The question here is at which biaxial strain in the (001) plane the volume per atom of Re2WMoO12 (P4mm) comes to 13.642 Å³, to within 0.030 Å³. Calculations with PBEsol in GPAW are used to find it. Calculations can be run only at the settings -0.8, 0, +0.8 and +1.6 %.

The first run, at +1.6 %, gives 13.706 Å³. The result is too high. Physics helps with the next choice here: stretching a crystal usually gives it more volume. Following this, we move to +0.8 %, which gives 13.539 Å³. Between +0.8 % and +1.6 % there is no further setting to try, and the target of 13.642 Å³ sits between their results without either one being close enough. We therefore report +1.6 %, whose result of 13.706 Å³ is the closer one. If the value changed linearly between the two, the target would be reached at about +1.29 %.